Task: find the share of W replaced by Te at which W3MoO12 (P4/mmm) has a lattice parameter c of 3.835 Å (tolerance 0.002 Å). Calculations are run with MACE-MPA-0 in MACE. Calculations can be carried out at 0, 33.3, 66.7 and 100 % and at no other settings.

At 33.3 %, 3.852 Å is obtained. This is too high. The direction is not known from one run, so a second run is made at 0 %. It gives 3.859 Å. The last step went the wrong way, so 66.7 %, on the other side, is tried next. It gives 3.836 Å. This is within the tolerance, and the search ends.